We vary the biaxial strain in the (001) plane for CsGeI2Br (Pmmm). The goal is a volume per atom of 36.95 Å³, within 0.10 Å³. The calculations use PET-OMAD-S in UPET 0.3.1. The runs are limited to -1, 0, +1 and +2 %.

We start at 0 %. The result is 37.26 Å³. The result so far is too high. We know that stretching a crystal usually gives it more volume. So the next run uses -1 %. It gives 36.76 Å³. The target, 36.95 Å³, falls between the results for -1 % and 0 %. No setting lies between these two. Neither result is close enough. The best available is -1 %, which gives 36.76 Å³. Linear interpolation puts the target at about -0.6 %.